At which share of Se replaced by P does the Debye temperature of LaSe (rock salt) come to 314.61 K, to within 4.00 K? Calculations with PBEsol in VASP are used to answer this. Calculations are available only at the following settings: 0, 25, 50, 75 and 100 %.

At 25 %, the initial calculation yields 282.05 K.

This is below the target. Since a single run does not show which direction to take, a second run is made at 0 %. It gives 255.75 K.

Linear estimation from the two latest results suggests a setting of about 56 %. The nearest one available, 50 %, returns 300.87 K.

The straight line defined by the last two runs meets the target at approximately 65 %. The next run is therefore made at 75 %, the nearest available setting, giving 317.11 K.

The deviation from the target is within the tolerance, and the search stops here.